Goal: find the biaxial strain in the (0001) plane at which the electronic permittivity of Ba2CuClO2 (R-3m) equals 3.804 to within 0.005. Method: PBEsol calculations in VASP. Runs can be done at -2, -1, 0, +1 and +2 %, and at no other setting.

Starting at 0 %, the calculation gives 3.789. The result is too low, and one point does not give a direction. A second run at +1 % gives 3.767.

A straight line through the last two runs reaches the target at about −0.7 %. The nearest available setting is −1 %, and it gives 3.815. No available setting meets the tolerance. The settings −1 % and 0 % are neighbours, and the target of 3.804 falls between their results. Of these, −1 % comes closest, with 3.815. Linear interpolation between them places the target at about −0.6 %.